A search of crystals of space group P3m1 by mean nearest-neighbour distance

The question is which of 14 crystals of space group P3m1 has a mean nearest-neighbour distance of 1.8850 Å, within 0.0300 Å. I calculated the mean nearest-neighbour distance for one candidate at a time, with SCAN+rVV10 in VASP. The mean atomic mass is already known for each candidate. Here it is:

| candidate | mean atomic mass (u) |
|---|---|
| Si3Ge3SnC | 54.1 |
| Si3Ge3PbC | 65.2 |
| InSiCN | 42.2 |
| AlGaInP3 | 50.7 |
| HgSnS2 | 95.9 |
| Mg2ZnCdTe4 | 92.1 |
| HfCuN2 | 67.5 |
| HfZnN2 | 68.0 |
| GeSiC2 | 31.2 |
| HgPtS2 | 114.9 |
| NiAuSnSb | 124.0 |
| GaInSbP | 84.3 |
| Cd5HgSe2S4 | 87.4 |
| MgHfN2 | 57.7 |

For crystals of space group P3m1, earlier results link the two properties. Those with a higher mean atomic mass mostly have a larger mean nearest-neighbour distance. I picked candidates on that basis. I started with Mg2ZnCdTe4, which gives 2.7373 Å. The result is above the target. I moved to a crystal with a lower mean atomic mass, GeSiC2 with 31.2 u. It comes out at 1.9100 Å. That settles it, after two runs in total.